The question was which of 11 films that contain cobalt had a net spin moment per atom of 2.24 μB, within 0.04 μB. I calculated the net spin moment per atom for one candidate at a time with LDA (VWN) in FLEUR. The crystal structures had been relaxed with PBE before these calculations. For each candidate, the density of states near the Fermi level from earlier calculations is shown in the table.

<table>
<tr><th>candidate</th><th>crystal structure</th><th>film</th><th>DOS within 0.2 eV of the Fermi level (states/eV per atom)</th></tr>
<tr><td>FeCo(110)</td><td>CsCl type</td><td>12.1 Å</td><td>0.7</td></tr>
<tr><td>MnFe2CoNi2(001)</td><td>P2/m</td><td>6.1 Å</td><td>0.9</td></tr>
<tr><td>Co4Rh(10-10)</td><td>–</td><td>11 Å, Rh at the surface</td><td>1.1</td></tr>
<tr><td>Fe3Co2(001)</td><td>–</td><td>9 Å, Co at the surface</td><td>1.5</td></tr>
<tr><td>Fe4Co(001)</td><td>I4/mmm</td><td>21.4 Å</td><td>1.0</td></tr>
<tr><td>CoPd3(111)</td><td>Cu3Au type</td><td>6.7 Å</td><td>1.6</td></tr>
<tr><td>Co5Rh2(111)</td><td>–</td><td>14 Å, Rh at the surface</td><td>1.4</td></tr>
<tr><td>Co2Pd(10-10)</td><td>CdI2 type</td><td>11.4 Å</td><td>1.1</td></tr>
<tr><td>Co5Ir2(0001)</td><td>–</td><td>14 Å, Ir at the surface</td><td>1.1</td></tr>
<tr><td>Fe5Co6Ni9(111)</td><td>–</td><td>10 Å, Co at the surface</td><td>1.0</td></tr>
<tr><td>Fe2CoRh(001)</td><td>Cmcm</td><td>8.3 Å</td><td>0.8</td></tr>
</table>

I relied on a trend seen in earlier results for films that contain cobalt: a higher density of states near the Fermi level mostly came with a smaller net spin moment per atom. My first pick was Fe5Co6Ni9(111), with a result of 1.49 μB. That was too low, so I took a crystal with a lower density of states near the Fermi level next: FeCo(110), with a density of states near the Fermi level of 0.7 states/eV per atom. It gave 2.23 μB. Since that was close enough to 2.24 μB, this crystal was the one sought.